### How the strain along [1-100] under uniaxial stress controls the minimum direct gap of Ge3N4 (P6_3/m)

The task is to find the strain along [1-100] under uniaxial stress that brings the minimum direct gap of Ge3N4 (P6_3/m) to 1.48 eV, within 0.01 eV. Each run is a calculation with PBE in SIESTA. Calculations are available only at the following settings: 0, +0.75, +1.5 and +2.25 %.

We begin at 0 %. The result is 1.58 eV. The value from the first run is too high. That run used the outermost setting, so nothing lies further in that direction. We therefore turn to +0.75 %, and obtain 1.53 eV. Drawing a straight line through the last two points, we expect the target near +1.50 %. The run at +1.5 %, the nearest setting, gives 1.48 eV. This lies within the tolerance of the target, so the search ends.